The question is which of 14 crystals of space group P-3m1 that contain oxygen has a band gap of 4.1 eV, within 0.1 eV. The band gap is calculated with PBEsol in the unnamed plane-wave code, one candidate at a time.

The table below lists the candidates together with their formation energy, taken from earlier calculations.

```
candidate   formation energy (eV/atom)
K3NaTe2O8                      -1.3999
Mg2TaO3                        -2.3232
BaSr2Fe3O9                     -2.0728
Ba2CaTi3O9                     -3.2002
Ba3SrNb2O9                     -2.9862
HfAu2PbO4                      -1.2220
AlGaCu2O4                      -1.7369
AlInCu2O4                      -1.5351
Y2O3                           -3.6080
Ba3ZrNb2O9                     -3.0949
YGa2InO6                       -2.2816
Sr2CrGeO6                      -2.2626
LaScAl2O6                      -3.1549
Ba3Zr2HfO9                     -3.3967
```

Among crystals of space group P-3m1 that contain oxygen, a higher formation energy has in earlier results mostly gone with a smaller band gap, which served as a guide in choosing the next candidate.

For Ba3ZrNb2O9, the first crystal calculated, the band gap is 0.0 eV. The value being too low, the search turns to Y2O3, which has a lower formation energy (-3.6080 eV/atom). Its calculated value is 4.1 eV. Its result meets the target of 4.1 eV within the tolerance, which identifies it as the crystal sought.